Target: an elastic constant C12 of 31.7 GPa, within 0.7 GPa, among 12 crystals of space group R3m that contain selenium. Candidates are computed in turn with Stillinger-Weber in LAMMPS. From earlier calculations, the candidates have the following mean nearest-neighbour distances:

```
candidate   mean nearest-neighbour distance (Å)
Zn5Te2SeS2                                 2.45
Zn3HgTe3Se                                 2.61
Cd5Te4Se                                   2.74
Zn4Te3Se                                   2.57
Cd7SeS6                                    2.53
Hg4Te2SeS                                  2.65
Hg7Se2S5                                   2.55
Zn5Te4Se                                   2.58
Cd2TeSe                                    2.67
Hg5Te4Se                                   2.74
ZnCd3Se3S                                  2.49
Zn4CdSe3S2                                 2.41
```

Since a larger mean nearest-neighbour distance has mostly meant a lower elastic constant C12 for crystals of space group R3m that contain selenium in earlier results, the next candidate is picked by its mean nearest-neighbour distance.

First up is Hg4Te2SeS, at 37.9 GPa. The result is too high. Next comes Cd2TeSe, whose mean nearest-neighbour distance is larger (2.67 Å). It gives 31.4 GPa. With this result the search has found its crystal, after two runs.